Which of the crystals that contain lead reaches the target volume per atom

Among 15 crystals that contain lead, we look for a volume per atom of 25.474 Å³, within 0.700 Å³, and run SevenNet-l3i5 in SevenNet on one candidate at a time.

The known mean atomic mass of all candidates appears in the table below.

\begin{tabular}{lrr}
\hline
candidate & structure & mean atomic mass (u) \\
\hline
Mn3GaCo3Pb & P4mm & 77 \\
MgCdPb2P4 & I-4 & 84 \\
TiTaPb2O6 & P4/mmm & 74 \\
TiPbSO2 & Amm2 & 64 \\
Ga2PbO4 & Ama2 & 59 \\
Li4Mg2SnPb & R-3m & 50 \\
Pb3O4 & Pbam & 98 \\
Li2PbTeO6 & R3 & 44 \\
PbBrF & P4/nmm & 102 \\
SnPb3S4 & Pm-3m & 109 \\
MgPb4Te2Se3 & Cm & 135 \\
Pb4TeSe2S & P4mm & 143 \\
TiNbPb2O6 & R3m & 65 \\
HgSnPb4S6 & P-3m1 & 112 \\
RuPb2 & rutile & 172 \\
\hline
\end{tabular}

Among crystals that contain lead, a higher mean atomic mass mostly goes with a larger volume per atom, according to earlier results. The search uses this to pick the next candidate.

Our first calculation, on RuPb2, returns 26.297 Å³. The result exceeds the target. We therefore pick Pb4TeSe2S, whose mean atomic mass is lower at 143 u, and obtain 31.092 Å³. With Pb4TeSe2S, the value moves away from the target despite the rule of thumb. The mean atomic mass is thus not the only factor, and we go on. Since the value lies above the target, we choose a lower mean atomic mass and calculate HgSnPb4S6 (112 u), which gives 25.842 Å³. With this result the search finds its crystal and stops after three runs.